One at a time, candidates from 11 crystals that contain bismuth are calculated with optB86b-vdW in VASP 6.6.1, until one shows a minimum direct gap of 0.31 eV within 0.04 eV. Before these calculations, the structures were relaxed with a different method, PBE+D3(BJ). The table below gives the mean atomic mass of every candidate, which is known in advance.

| candidate | structure | mean atomic mass (u) |
|---|---|---|
| BiSbTeSe2 | R3m | 123.3 |
| YBiSe2S | R3m | 97.6 |
| PbBi4Te7 | P-3m1 | 161.4 |
| Bi3Te2Se | P3m1 | 160.2 |
| Bi2Te3 | R-3m | 160.2 |
| YBi2SbS6 | Cm | 82.1 |
| Bi4Te3S3 | Cm | 131.5 |
| Bi2S2O | P4/nmm | 99.6 |
| BiI3 | P-31m | 147.4 |
| BiSbTeSe2 | C2/m | 123.3 |
| BiSbTe2S | R3m | 123.6 |

Earlier results for crystals that contain bismuth show that those with a higher mean atomic mass mostly have a smaller minimum direct gap. This guides the choice of the next candidate.

First, BiSbTe2S is calculated. Its minimum direct gap is 0.50 eV. The result is above the target. The next candidate, Bi4Te3S3, has a higher mean atomic mass of 131.5 u and gives 0.44 eV. On a straight line through the two latest results, the target corresponds to a mean atomic mass near 148.6 u. Next is BiI3, the closest of those left at 147.4 u. It gives 2.16 eV. This step, to BiI3, went against the rule of thumb and away from the target. The mean atomic mass is therefore not everything, and the search continues. To bring the value down, a crystal with a higher mean atomic mass is chosen: PbBi4Te7, at 161.4 u. It gives 0.32 eV. With this result the target is met, and the search among the crystals is complete.